The aim here is to find the pressure at which the lattice parameter a of H2C5S2BrN2 (P2_1/c) reaches 11.339 Å within 0.030 Å, using rVV10 calculations in VASP 6.6.1. Runs are available at 0, 1, 2, 3 and 4 GPa and at no other settings, which means the setting in question can only be one of these.

The first run, at 1 GPa, gives 10.997 Å.
It is known that pressure usually shortens the lattice parameters. With the current value too low, this pointed the search toward 0 GPa, and the run there gave 11.329 Å.
Since the value is within the tolerance, the search ends at this run, having used two runs in total.